**Finding a crystal with a given refractive index at 589 nm with excitons among crystals that contain nitrogen**

This search goes through 8 crystals that contain nitrogen to find one with a refractive index at 589 nm with excitons of 1.81, within 0.02. Candidates are calculated one by one with G0W0+BSE, using VASP. All structures had first been relaxed with HSE06+D3. The properties were then calculated with another method. The following table gives the energy of the first bright exciton of the candidates, taken from earlier calculations.

| candidate | first bright exciton (eV) |
|---|---|
| AgCN (R3m) | 5.134 |
| H4SeCN2 (Pmc2_1) | 4.904 |
| CuCN (R3m) | 3.525 |
| AuCN (R3m) | 4.848 |
| TeH4CN2 (Pnma) | 3.930 |
| H4CN2O (Pnma) | 6.645 |
| H4CN2O (P-42_1m) | 7.012 |
| H4CSN2 (Pmc2_1) | 5.402 |

The choice is guided by earlier results for crystals that contain nitrogen. In these, the crystals with a higher energy of the first bright exciton mostly have a lower refractive index at 589 nm with excitons.

Candidate 1 is H4CN2O (Pnma), with a calculated refractive index at 589 nm with excitons of 1.61. Too low. Following the rule of thumb, we pick AgCN, with a lower energy of the first bright exciton of 5.134 eV. The result is 1.81. This crystal meets the target of 1.81 within the tolerance. The search ends here, after two runs.